## Screening crystals of space group P3m1 that contain germanium for a target lattice parameter a

Which of 14 crystals of space group P3m1 that contain germanium reaches a lattice parameter a of 3.908 Å, within 0.050 Å? To answer this, the lattice parameter a is computed with LAK in VASP for one candidate at a time.

Already known for every candidate, the mean atomic mass is given in the following table.

```
candidate  mean atomic mass (u)
Si2Ge3Pb                  80.21
Si3Ge                     39.22
Si3GeC4                   25.62
Ge2Pb3C                  129.81
MgGeN2                    31.24
Si5Ge7                    54.07
Si2Ge                     42.93
Si2GeC3                   27.47
SiGe2C                    46.34
Si3Ge2Sn                  58.04
SiGe5                     65.21
Si4GeSn                   50.61
TaWGe                    145.81
SiGeSn2                   84.53
```

Earlier results for crystals of space group P3m1 that contain germanium indicate that a higher mean atomic mass mostly goes with a larger lattice parameter a, and the workflow uses this to choose among the candidates.

1. The first candidate is SiGeSn2, whose lattice parameter a comes out as 4.352 Å.
2. With the last result too high, Si4GeSn is chosen next for its lower mean atomic mass of 50.61 u. Its calculation gives 4.045 Å.
3. Drawing a straight line through the two most recent results places the target near a mean atomic mass of 35.47 u. The nearest remaining crystal is Si3Ge, at 39.22 u, which yields 3.907 Å.

With this value the crystal meets the requirement, and no further candidates need to be calculated.